Exercise: at which thickness of a film with (001) faces does the electron affinity of HfO2 (I4_1/amd) reach 2.047 eV, within 0.010 eV? Calculations with PBE in Quantum ESPRESSO 7.5 answer this. The available settings are limited to 5.3, 7.9, 10.6 and 13.2 Å.

Run 1, at 7.9 Å, gives 2.127 eV.

Too high. A single run does not tell the direction, so we try 13.2 Å as well and get 2.286 eV.

Wrong direction. Going to 5.3 Å, on the other side, gives 2.048 eV.

This matches 2.047 eV within the tolerance, which ends the search.